Our question: at what biaxial strain in its plane does the ionisation energy of CrBrO (single layer) reach 5.448 eV, within 0.030 eV? We answer it with optB86b-vdW calculations in VASP. The crystal structures were relaxed beforehand, with PBEsol. Our choice is limited to -3, -1.5, 0, +1.5 and +3 %. Any other setting is outside what we can compute.

We start at 0 %. The result is 5.297 eV. Too low. We need a second point to see which way the value moves. At +3 % it is 5.572 eV.

Fit a straight line to the last two points. The target falls at roughly +1.6 %. So we run at +1.5 %, the nearest setting. We get 5.440 eV. This is close enough to the target of 5.448 eV. We stop here.

The runs above are summarised below. Read the table from top to bottom to follow the order of work.

```
strain (%)  ionisation energy (eV)
0                            5.297
3                            5.572
1.5                          5.440
```